# Selecting a crystal by formation energy from crystals of space group P-3m1

Candidates come from a set of 8 crystals of space group P-3m1, and PBE calculations in Quantum ESPRESSO 7.5 give the formation energy of each in turn until one reaches -0.588 eV/atom, within 0.070 eV/atom.

Below, each candidate appears with its known mean atomic mass.

| candidate | mean atomic mass (u) |
|---|---|
| AlGaIn2O4 | 48.79 |
| HfTi2CN2 | 52.37 |
| Cs2PdC2 | 79.25 |
| TaNb2C3 | 67.13 |
| NiCu2Ag | 73.41 |
| Rb4AuIrC4 | 77.91 |
| ZnSn2Te3 | 114.27 |
| Cs3ScV2O8 | 48.11 |

For crystals of space group P-3m1, earlier results indicate that the mean atomic mass and the formation energy mostly rise together. The search therefore picks candidates by their mean atomic mass. First, we calculate NiCu2Ag and obtain 0.135 eV/atom. This is too high, so the next candidate has a lower mean atomic mass: HfTi2CN2, at 52.37 u. It gives -1.478 eV/atom. The last two results suggest, by a linear estimate, a mean atomic mass of about 63.98 u, so the next candidate is TaNb2C3 (67.13 u). Its result is -0.633 eV/atom. This crystal matches the target of -0.588 eV/atom, so no further candidate is needed.